## Worked exercise: finding the biaxial strain in the (100) plane that gives MgZnO2 (Cm) a chosen mean nearest-neighbour distance

The mean nearest-neighbour distance of MgZnO2 (Cm) depends on the biaxial strain in the (100) plane. We look for the biaxial strain in the (100) plane at which it equals 1.958 Å, within 0.001 Å. All runs use r2SCAN in the unnamed code. Only the settings -1, 0, +1 and +2 % are available for the calculations.

A first calculation at 0 % yields 1.965 Å. The value so far is too high. We know that stretching a crystal usually moves its atoms apart. This tells us which side to search. The next setting is -1 %, and it gives 1.957 Å. This lies within the tolerance, so we are done.